The pressure giving TaAsF8 (Cmmm) a minimum direct gap of 2.87 eV (within 0.01 eV) is sought. Each run uses optB88-vdW in CP2K. Input structures: relaxed with PBE+D3(BJ). Runs are available only at 0, 0.5, 1, 1.5 and 2 GPa.

At 0 GPa: 2.90 eV. Result of the first run is above the target. That run already sat at the limit of the range, so the search can only move one way. 0.5 GPa gives 2.87 eV. The result is close enough to 2.87 eV. Search ends.